# Finding a crystal with a chosen density among crystals that contain sodium

The task is to find a crystal with a density of 4.8 g/cm³ among 16 crystals that contain sodium. A result within 0.2 g/cm³ counts. We run PBEsol in VASP, one candidate at a time.

To guide the choice, we use the mean atomic mass. It is known for all candidates, as listed below.

| candidate | mean atomic mass (u) |
|---|---|
| K3Na2Cl5 (Immm) | 34.05 |
| NaLi3Ga4S8 (P-4) | 36.20 |
| Na2S (Pnma) | 26.01 |
| NaLuC4 (Cm) | 41.00 |
| Na6WPbO8 (P2) | 41.06 |
| Na2Au2TeSe (P4mm) | 107.75 |
| KNaAlIn (F-43m) | 50.97 |
| Na2Li (P-3m1) | 17.64 |
| Na5Li (P-3m1) | 20.31 |
| CsNa2Bi (Heusler) | 96.97 |
| Na6CdCl8 (Fm-3m) | 35.60 |
| BaNa6As (R-3m) | 43.77 |
| NaAsTe2 (P4/mbm) | 88.28 |
| NaScAl4 (Pm) | 29.31 |
| Na4IF3 (Pm-3m) | 34.48 |
| KNa5Au2O2 (I4/mmm) | 58.00 |

We can use a trend seen in crystals that contain sodium. Those with a higher mean atomic mass mostly have a higher density.

Our first calculation is for NaLuC4. It gives 4.5 g/cm³. With the result below the target, the search moved to BaNa6As, whose mean atomic mass is higher at 43.77 u, and obtained 2.1 g/cm³. The result for BaNa6As moved away from the target. This goes against the rule of thumb. So the mean atomic mass is not all that counts. We carry on. Since the value is too low, a crystal with a higher mean atomic mass is chosen next. This is CsNa2Bi, with 96.97 u, and it gives 4.8 g/cm³. That does it. CsNa2Bi gives 4.8 g/cm³ and meets the target of 4.8 g/cm³, after three runs.